Finding a crystal with a given density among crystals that contain sulfur

Which of 12 crystals that contain sulfur has a density of 2.518 g/cm³, within 0.300 g/cm³? I calculate the density with PBEsol in VASP, one candidate at a time.

The mean atomic mass of all candidates is known beforehand. It is given in the following table.

| candidate | mean atomic mass (u) |
|---|---|
| Mg2BeS3 (Imm2) | 26 |
| KScS2 (P1) | 37 |
| BeS (P6_3/mmc) | 21 |
| SbS2 (P6_3/mmc) | 62 |
| Ga2S3 (Cc) | 47 |
| VS2 (CdI2 type) | 38 |
| Hf2S (P6_3/mmc) | 130 |
| TiS2 (CdI2 type) | 37 |
| ZnPt3S4 (Pm-3m) | 97 |
| ZnS (P6_3/mmc) | 49 |
| In2CdS4 (spinel) | 67 |
| MgS (wurtzite) | 28 |

In earlier results for crystals that contain sulfur, the density was mostly higher when the mean atomic mass was higher. This guides the search.

1. I start with SbS2, which gives 4.754 g/cm³.
2. Above the target. A crystal with a lower mean atomic mass comes next, VS2 with 38 u, giving 3.966 g/cm³.
3. Too high, so I move to a lower mean atomic mass and pick Mg2BeS3 (26 u). The result is 2.188 g/cm³.
4. The straight line through the last two results crosses the target at a mean atomic mass near 28 u. The nearest candidate still open is MgS, with 28 u, and its result is 2.078 g/cm³.
5. With MgS the result went the wrong way, which shows that the mean atomic mass is not the only factor. I carry on. Since the value fell short of the target, the next candidate had a higher mean atomic mass. This was KScS2 (37 u), which gave 2.703 g/cm³.

With this crystal the search is complete after five runs.